The task is to find the biaxial strain in the (100) plane at which the mean nearest-neighbour distance of CdSn2Pb3S6 (Cmmm) reaches 2.7936 Å, within 0.0020 Å. r2SCAN calculations in VASP provide the answer. The setup permits calculations at -1.5, -0.75, 0, +0.75 and +1.5 % and at no other settings.

A first calculation at 0 % returns 2.8101 Å. The current result is too high, and stretching a crystal usually moves its atoms apart. The search therefore tries -1.5 % next and obtains 2.7779 Å. The straight line through the two latest runs hits the target at about -0.77 %. We take -0.75 %, the nearest setting, and obtain 2.7946 Å. The result lies within the tolerance, which ends the search after three runs.